Our task is to find, among 12 crystals that contain nitrogen, a crystal with an effective hole mass of 0.398 mₑ, within 0.030 mₑ. Each candidate is calculated in turn with mBJ, using VASP 6.6.1. All crystal structures had first been relaxed with PBEsol, and the calculations were then carried out on those structures. Earlier calculations provide the band gap for each of the candidates, and we collect these values in the table that follows.

```
candidate	band gap (eV)
Sc2AlInN4 (I-4m2)	2.24
Ga2InN3 (R3)	1.98
YAl2InN4 (P3m1)	2.39
YAlN2 (Pmmn)	1.89
MnSiN2 (Pna2_1)	2.56
MgCN2 (R-3m)	4.99
Si2GeSn3N8 (Imm2)	1.91
Sc4Al3GaN8 (Pm)	1.65
Sc5GaInN7 (Cm)	1.71
Sc4AlGaN6 (Cm)	1.93
LiGeNO (Pca2_1)	4.99
YSc5N6 (P2/m)	0.91
```

Within crystals that contain nitrogen, earlier results show that a larger effective hole mass is mostly found together with a larger band gap, and we let this guide the choice.

Our first choice is Ga2InN3, for which we obtain 0.526 mₑ.

As the last result is too high, we pick Sc5GaInN7, whose band gap of 1.71 eV is smaller, and find 0.897 mₑ.

Against the rule of thumb, the result for Sc5GaInN7 moved away from the target, so the band gap alone does not settle the matter. We proceed with the next step. Since the result is too high, YSc5N6 comes next. Its band gap of 0.91 eV is smaller. The calculation gives 0.383 mₑ.

Since this is within the tolerance of the target, this crystal is the one we were looking for.